At what share of S replaced by P does the mean nearest-neighbour distance of YS (rock salt) come to 2.7801 Å, within 0.0040 Å? I answered this with PBE calculations in VASP 6.6.1. It should be said that runs could only be carried out at 0, 25, 50, 75 and 100 %, and no intermediate settings were considered.

The first run, at 0 %, gives 2.7632 Å. The first run used the setting at one end of the available range, and the value it gave was too low. This meant that only the settings on one side of it were left to try, so the next run used 50 %, which gave 2.7946 Å. The last two runs, joined by a straight line, point to about 27 %. At 25 %, the closest setting to that, the value is 2.7807 Å. This lies close enough to the target of 2.7801 Å, and the search was therefore stopped after three runs.